Calculations with r2SCAN in VASP serve to establish the biaxial strain in the (001) plane at which BaAl4 (I4/mmm) attains a density of 3.538 g/cm³, within 0.007 g/cm³. The available runs are restricted to the settings -1.5, -0.75, 0, +0.75 and +1.5 %.

The first run, at 0 %, gives 3.458 g/cm³.

The last value was too low. Because stretching a crystal usually lowers its density, the search continued at -1.5 %, where the value is 3.533 g/cm³. With this result the target of 3.538 g/cm³ is met within the tolerance, and the search ends.